For CuScO2 (R-3m), the question is which pressure gives a mean nearest-neighbour distance of 1.8807 Å, to within 0.0009 Å. It is answered with PBEsol calculations in VASP 6.6.1. Runs can be performed only at 0, 1.5, 3, 4.5 and 6 GPa.

Starting at 0 GPa gives 1.8905 Å. Because pressure usually brings the atoms closer together, a value that is too high points towards 3 GPa. That setting yields 1.8809 Å. That meets the target of 1.8807 Å within the tolerance, and the search stops after two runs.